Problem: find the strain along [001] under uniaxial stress for which the band gap of Ca3SbN (Pm-3m) is 0.229 eV, within 0.005 eV. Method: calculations with PBEsol, carried out in Quantum ESPRESSO 7.5. Runs are possible at 0, +1.2, +2.4 and +3.6 % and at no other setting.

The search begins with a run at +2.4 %, which gives 0.267 eV. The value is above the target. With only one run, the direction is not yet known, so we try 0 % as well and obtain 0.329 eV.

A linear estimate based on the last two runs gives about +3.9 %. Running at the nearest setting, +3.6 %, yields 0.227 eV. The result at +3.6 %, 0.227 eV, lies close enough to 0.229 eV. The search ends here.